Search among films with (001) faces that contain boron for a target work function

The target was a work function of 4.642 eV, within 0.050 eV, among 16 films with (001) faces that contain boron. Calculations used PBE in GPAW, one candidate at a time.

For reference, the candidates' mean nearest-neighbour distances from earlier calculations were as follows.

| candidate | crystal structure | film | mean nearest-neighbour distance (Å) |
|---|---|---|---|
| Nb3V2B5(001) | – | 8 Å, V at the surface | 2.033 |
| NiB(001) | Cmcm | 4.5 Å | 1.932 |
| CoB(001) | Pnma | 7.8 Å | 1.911 |
| V2Cr3B5(001) | – | 7 Å, V at the surface | 1.953 |
| Cr3Fe2B5(001) | – | 7 Å, Fe at the surface | 1.941 |
| ScBN2(001) | C2/m | 9.9 Å | 1.657 |
| TaB(001) | rock salt | 4.6 Å | 2.314 |
| TaV2B3(001) | – | 9 Å, Ta at the surface | 2.006 |
| Mn3BP2(001) | – | 9 Å, B at the surface | 2.167 |
| VB(001) | Cmcm | 7.4 Å | 1.972 |
| V2WB3(001) | – | 9 Å, W at the surface | 2.005 |
| LaB12(001) | Fm-3m | 3.8 Å | 1.737 |
| FeB(001) | Pnma | 6.0 Å | 1.901 |
| Ta2Nb3B5(001) | – | 8 Å, Ta at the surface | 2.075 |
| MnB(001) | Pnma | 8.2 Å | 1.938 |
| Fe2MoB4(001) | Immm | 18.9 Å | 1.948 |

For films with (001) faces that contain boron, earlier results indicated that the work function was mostly smaller when the mean nearest-neighbour distance was larger. Candidates were picked on that basis.

Candidate 1, TaV2B3(001), gave a work function of 3.778 eV. Below target, so the search moved to a smaller mean nearest-neighbour distance: LaB12(001) (1.737 Å) gave 4.900 eV. Above target, so the search moved to a larger mean nearest-neighbour distance: FeB(001) (1.901 Å) gave 4.656 eV. This was the crystal sought, and the search for 4.642 eV ended after three runs.